My question here is simple: what pressure brings the minimum direct gap of Si3Ge (P-4m2) to 0.970 eV, give or take 0.006 eV? To find out, I ran HSE03 calculations in VASP 6.6.1. The atomic positions and cells had been relaxed with PBEsol before I ran these calculations. Only the following settings could be computed: 0, 1.5, 3 and 6 GPa.

At 0 GPa, the result is 1.085 eV. At the edge of the available range, the first setting gives a value above the target. The search is thus restricted to one side. Setting 1.5 GPa is tried next and yields 1.054 eV. A straight line through the last two runs reaches the target at about 5.6 GPa. The nearest setting available is 6 GPa, and it gives 0.966 eV. So 6 GPa does it, giving 0.966 eV. The search needed three runs.